I searched for the strain along [010] under uniaxial stress at which the calculated mean nearest-neighbour distance of SnPb5Se2S4 (C2/m) equals 2.9404 Å within 0.0005 Å. All runs used PET-OMAD-S in UPET 0.3.1. Only a fixed set of settings could be run, namely -3, -1.5, 0 and +1.5 %.

A first run at 0 % resulted in 2.9386 Å. It is known that stretching a crystal usually moves its atoms apart. Because the current value was too low, this pointed to +1.5 % as the next setting, and the run there gave 2.9404 Å. The result meets the target of 2.9404 Å within the tolerance, which ended the search after two runs.